For Si3C (P3m1), the thickness of a film with (11-20) faces that brings the mean nearest-neighbour distance to 1.9964 Å within 0.0007 Å was sought through calculations with LDA in SIESTA. Calculations can be performed only at the following settings: 6.7, 8.4, 10.1 and 11.8 Å.

A first run was made at 6.7 Å and gave 1.9751 Å. Since the first run, at the outermost setting, gave too low a value, only one direction was left open. Accordingly, 10.1 Å was examined next, and 1.9946 Å was obtained. Since the last step approached the target without reaching it, the setting was moved further, to 11.8 Å, yielding 1.9964 Å. As this falls within the tolerance, no further settings were examined.